The aim was to find, among 8 crystals that contain tin, a crystal whose band gap is 0.4 eV to within 0.1 eV. Each candidate was calculated separately using PBE in VASP. For each candidate, the mean nearest-neighbour distance from earlier calculations is as follows.

| candidate | structure | mean nearest-neighbour distance (Å) |
|---|---|---|
| CaGeSn2O6 | P4/mmm | 2.1957 |
| ZnSnTeSe | P3m1 | 2.6741 |
| Ti5SnN8 | R-3m | 1.9967 |
| Sn2C | P-3m1 | 2.4126 |
| SnSiO4 | Pmma | 1.7187 |
| SnAs | rock salt | 2.9027 |
| HfSnTe2Se2 | C2 | 2.6185 |
| Ge3SnO8 | C2/m | 1.9237 |

Among crystals that contain tin, a larger mean nearest-neighbour distance has generally gone together with a smaller band gap in earlier results. The selection here is guided accordingly.

The calculation for SnAs, the first candidate, gives 0.0 eV.

Since the result is below the target, I chose a crystal with a smaller mean nearest-neighbour distance, namely ZnSnTeSe (2.6741 Å), which gave 0.4 eV.

This crystal is accordingly the one that was being looked for, and no further candidates need to be examined.